This search looks among 8 crystals that contain cobalt for one with a longitudinal speed of sound of 6.831 km/s, within 0.030 km/s. Candidates are calculated one by one with r2SCAN in the unnamed plane-wave code. The volume per atom of every candidate is known from earlier calculations. We list them below.

| candidate | structure | volume per atom (Å³) |
|---|---|---|
| Al3GaCo4 | Im-3m | 11.3 |
| Al6CoRh2Ru3 | Cmmm | 13.0 |
| TiBeCo2 | Heusler | 10.6 |
| MgCo2O4 | Pmmn | 9.5 |
| Al3CoAg | P3m1 | 15.2 |
| LiSc2Co | Heusler | 16.5 |
| ZrCoP2 | P4/nmm | 14.3 |
| TiCo6Mo | P-6m2 | 11.1 |

We choose candidates using a trend in earlier results for crystals that contain cobalt. In these, the longitudinal speed of sound is mostly lower when the volume per atom is larger. First, TiCo6Mo is calculated. The result is 6.979 km/s. Since the value is too high, we move to a larger volume per atom. The candidate is Al3GaCo4 (11.3 Å³), which gives 7.206 km/s. This goes against the rule of thumb. Al3GaCo4 moved the result away from the target, so other factors besides the volume per atom matter. The search continues. Since the value is too high, we move to a larger volume per atom. The candidate is Al6CoRh2Ru3 (13.0 Å³), which gives 6.970 km/s. By a linear estimate, the target needs a volume per atom of about 14.0 Å³. Among the remaining crystals, ZrCoP2 is closest at 14.3 Å³. Its result is 6.846 km/s. This crystal meets the target. The search took four runs.